### Search among crystals that contain sulfur for a given minimum direct gap

Among 11 crystals that contain sulfur, the search is for one with a minimum direct gap of 2.5 eV within 0.1 eV, using AM05 calculations in Quantum ESPRESSO 7.5, one candidate at a time. All calculations start from structures previously relaxed with r2SCAN. Already known for all candidates, the mean atomic mass is listed below.

| candidate | mean atomic mass (u) |
|---|---|
| CsPt2S3 (R-3m) | 103.2 |
| Mg5SeS4 (C2/m) | 32.9 |
| AgHgAsS3 (Cc) | 79.9 |
| LaCuSO (P4/nmm) | 62.6 |
| Zn5Se2S3 (R3m) | 58.1 |
| LiCdAgSiS4 (I-4) | 47.9 |
| BaCu2S2 (I4/mmm) | 65.7 |
| La2Te2S (P-3m1) | 113.0 |
| Zn5TeSeS3 (Imm2) | 63.0 |
| ZnAu2SiS4 (I-42m) | 77.0 |
| PbSO3 (P2_1/m) | 57.5 |

Among crystals that contain sulfur, a higher mean atomic mass has mostly gone with a smaller minimum direct gap in earlier results. The choice of candidates follows this trend.

The first candidate is ZnAu2SiS4, with a minimum direct gap of 0.4 eV. Since the result is below the target, the next candidate has a lower mean atomic mass. The choice is Mg5SeS4 (32.9 u), which gives 2.5 eV. With this result, the crystal sought has been found.